# Ti3NbSi2Ge2 (Pmmm): setting the mean nearest-neighbour distance by changing the pressure

This search looks for the pressure at which the mean nearest-neighbour distance of Ti3NbSi2Ge2 (Pmmm) comes to 2.607 Å, within 0.001 Å. Each run uses PBE in CP2K. Only the values 0, 2.5, 5 and 7.5 GPa can be sampled in the calculations.

The first run, at 0 GPa, gives 2.618 Å. The value is too high at this point. We moved to 5 GPa, since pressure usually brings the atoms closer together. The new value is 2.597 Å. A straight line through the last two runs reaches the target at about 2.6 GPa. The nearest available setting is 2.5 GPa, which gives 2.607 Å. The result is within the tolerance, so the search stops. In total we made three runs.